The aim is a volume per atom of 11.38 Å³ for Sc4InN5 (R-3m), with a tolerance of 0.02 Å³. The required biaxial strain in the (10-10) plane is located by a series of PET-MAD-S 1.6 calculations in UPET. The settings considered here are restricted to -0.75, 0, +0.75 and +1.5 %.

A first calculation at 0 % gives 11.51 Å³. It is known that stretching a crystal usually gives it more volume. With the current value too high, the calculation was therefore repeated at −0.75 %, which yielded 11.38 Å³. The result is therefore sufficiently close to the target of 11.38 Å³, and no further runs were needed.